## Searching crystals that contain barium for a wanted Young's modulus

I looked for a crystal among 9 crystals that contain barium with a Young's modulus of 234.72 GPa within 6.00 GPa, calculating one candidate at a time with MACE-MPA-0 in MACE. Previous calculations provide the volume per atom for all candidates, as follows:

| candidate | volume per atom (Å³) |
|---|---|
| BaTiS3 (R3m) | 22.889 |
| BaTiSO2 (P4/mmm) | 16.407 |
| Ba2MgTeO6 (Fm-3m) | 14.036 |
| Ba4ZrTiSn2O12 (I4/mmm) | 14.414 |
| Ba2TiMnO6 (P4/mmm) | 12.902 |
| Ba3SrBiSb (Pmmm) | 43.193 |
| BaSrHfTiO6 (Pmm2) | 13.770 |
| BaSrZr2O6 (Amm2) | 15.126 |
| Ba2NbBiO6 (P4/mmm) | 16.379 |

For crystals that contain barium, earlier results show a lower Young's modulus mostly in those with a larger volume per atom. The search follows this.

1. I started with Ba3SrBiSb. Its Young's modulus comes out as 31.46 GPa.
2. The result is below the target, so I took Ba2NbBiO6, with a smaller volume per atom of 16.379 Å³. It gives 128.66 GPa.
3. Too low. I moved to a smaller volume per atom with BaSrHfTiO6 (13.770 Å³), which gives 208.52 GPa.
4. A straight line through the last two results puts the target at a volume per atom of about 12.914 Å³. Of those left, Ba2TiMnO6 comes nearest (12.902 Å³), and it gives 232.63 GPa.

This is the crystal in question. The search is finished after four runs.